To find which of 12 crystals of space group Cm reaches a minimum direct gap of 1.414 eV to within 0.040 eV, candidates were calculated in turn using LDA as implemented in SIESTA.

The candidates and their volume per atom, as known from earlier calculations, are set out below.

| candidate | volume per atom (Å³) |
|---|---|
| Ga4As3P | 21.72 |
| Zn4TeSe2S | 22.64 |
| Sc2Cd3SnO8 | 13.37 |
| Mo2SeS3 | 17.59 |
| Ga5As3P2 | 21.35 |
| Ga3In3Se4S2 | 24.82 |
| Mg3SnO4 | 13.13 |
| ZnCd3S4 | 22.70 |
| Zn4TeS3 | 21.06 |
| GaIn3TeSe3 | 28.66 |
| ZnPb3Se2S2 | 30.15 |
| Ti2Tl2AsPSe10 | 26.22 |

For crystals of space group Cm, earlier calculations indicate that the minimum direct gap is mostly smaller where the volume per atom is larger. The search made use of this.

Starting with Ga3In3Se4S2, the calculation gives a minimum direct gap of 0.511 eV. The value being too low, the search turns to Mo2SeS3, which has a smaller volume per atom (17.59 Å³). Its calculated value is 1.460 eV. The result lies above the target, and the search moves to a larger volume per atom. For Zn4TeS3 (21.06 Å³) the calculation yields 0.985 eV. The search ended without a match. Taken together, the results and the rule that guided the search place the sought crystal at a volume per atom between 17.59 Å³ and 21.06 Å³, yet none of the remaining candidates falls within that interval. The closest value obtained was that of Mo2SeS3, at 1.460 eV.